Finding the strain along [11-20] under uniaxial stress that gives Ta2WMoSe8 (P3m1) a target uniaxial stress

This search looks for the strain along [11-20] under uniaxial stress that brings the uniaxial stress of Ta2WMoSe8 (P3m1) to 2.2 GPa within 0.2 GPa, using GPAW with PBE+D3(BJ). The set of settings that can be run is fixed to -1.5, -0.75, +0.75 and +1.5 %.

To begin, we calculate at -1.5 %. The result is -2.5 GPa. So far the value is too low, and more stretching needs more tensile stress. That points to +0.75 % as the next setting, and it gives 1.1 GPa. A linear estimate from the last two runs suggests +1.44 %. The nearest setting on offer is +1.5 %, and it gives 2.2 GPa. Since the value is within the tolerance, the workflow stops at this point.